Among 15 crystals that contain strontium, the one with a linear thermal expansion coefficient at 300 K of 9.19 ×10⁻⁶/K, within 0.50 ×10⁻⁶/K, was sought. The linear thermal expansion coefficient at 300 K was calculated for one candidate at a time at the PET-OMAD-S level with UPET. Below, the shear modulus known from earlier calculations is tabulated for each of the candidates.

<table>
<tr><th>candidate</th><th>shear modulus (GPa)</th></tr>
<tr><td>BaSr3Cl8 (Pm-3m)</td><td>13.1</td></tr>
<tr><td>BaSrNbAlO6 (F-43m)</td><td>102.3</td></tr>
<tr><td>SrCaS2 (P4/mmm)</td><td>35.7</td></tr>
<tr><td>SrO (rock salt)</td><td>55.9</td></tr>
<tr><td>Sr2TeSe (P4/mmm)</td><td>22.9</td></tr>
<tr><td>Ba3SrS4 (Pm-3m)</td><td>25.7</td></tr>
<tr><td>SrMg (CsCl type)</td><td>11.8</td></tr>
<tr><td>Sr2CaBi2 (P-3m1)</td><td>12.8</td></tr>
<tr><td>Sr4Se3S (Pm-3m)</td><td>28.6</td></tr>
<tr><td>SrCuO2 (P4/mmm)</td><td>65.6</td></tr>
<tr><td>BaSrCd4As4 (C2/m)</td><td>27.4</td></tr>
<tr><td>Sr2BrN (R-3m)</td><td>29.0</td></tr>
<tr><td>SrWS4 (I4_1/a)</td><td>13.0</td></tr>
<tr><td>BaSr3O4 (Pm-3m)</td><td>50.2</td></tr>
<tr><td>SrMg2As2 (P-3m1)</td><td>35.4</td></tr>
</table>

Among crystals that contain strontium, a higher shear modulus has been found in earlier results to go mostly with a smaller linear thermal expansion coefficient at 300 K, and the selection was guided accordingly.

A value of 14.02 ×10⁻⁶/K was obtained for the first candidate, Sr2TeSe.

As the value was too high, BaSr3O4 was taken next because of its higher shear modulus of 50.2 GPa. A value of 15.41 ×10⁻⁶/K was obtained.

The result for BaSr3O4 moved away from the target, contrary to the rule of thumb, which indicates that the shear modulus is not the only factor. The search was nevertheless continued. As the value was too high, BaSrNbAlO6 was taken next because of its higher shear modulus of 102.3 GPa. A value of 9.08 ×10⁻⁶/K was obtained.

This crystal is therefore the one that was sought, and the search was ended.